Picking one of the crystals that contain tantalum by its formation energy

We have 10 crystals that contain tantalum. We want one with a formation energy of −0.59 eV/atom, give or take 0.10 eV/atom. Each candidate is calculated separately with r2SCAN+D3(BJ) in the unnamed code.

Before we start, let us look at what is known. Earlier calculations provide the mean nearest-neighbour distance of each candidate. The table lists them.

| candidate | structure | mean nearest-neighbour distance (Å) |
|---|---|---|
| TaMoC2 | P4/mmm | 2.20 |
| Ta2AsP | Pc | 2.54 |
| ScTaSb2Cl2 | P2/m | 2.63 |
| Ca2TaInO6 | P4/mmm | 2.11 |
| Ta2O5 | C2/c | 1.89 |
| TaMoS4 | P-6m2 | 2.43 |
| ZrHf4Ta3Si8 | Pmm2 | 2.63 |
| ScTaO4 | P2/c | 1.95 |
| TaPtSe4 | P2/m | 2.55 |
| TaS2 | P6_3/mmc | 2.47 |

Earlier results for crystals that contain tantalum show a trend. Those with a larger mean nearest-neighbour distance mostly have a higher formation energy. We use this to guide our choice.

Our first choice is TaMoS4. For it we obtain −1.16 eV/atom. The target is higher than this. We move to a crystal with a larger mean nearest-neighbour distance. That is TaPtSe4, at 2.55 Å. The result is −0.56 eV/atom. That is a match. The crystal meets the target of −0.59 eV/atom, and the search ends after two runs.